Sn (I4_1/amd): finding the right pressure for a target basal-plane phonon-limited resistivity at 300 K

What pressure puts the basal-plane phonon-limited resistivity at 300 K of Sn (I4_1/amd) at 7.3 μΩ cm? Within 0.2 μΩ cm is good enough. We try settings one by one with PBEsol in the unnamed plane-wave code. The choices are 0, 2, 4, 6 and 8 GPa. Those are the only settings we can run.

We start at 0 GPa. That gives 8.6 μΩ cm.

Too high at the extreme setting. So we can drop that end and look only the other way. 4 GPa is next. The result is 6.5 μΩ cm.

Draw a straight line through the last two runs. It hits the target at about 2.5 GPa. The nearest setting we can use is 2 GPa. There we get 7.4 μΩ cm.

This one is within the tolerance. So we are finished. It took three runs.

Here are all the runs, in the order we made them.

<table>
<tr><th>pressure (GPa)</th><th>basal-plane phonon-limited resistivity at 300 K (μΩ cm)</th></tr>
<tr><td>0</td><td>8.6</td></tr>
<tr><td>4</td><td>6.5</td></tr>
<tr><td>2</td><td>7.4</td></tr>
</table>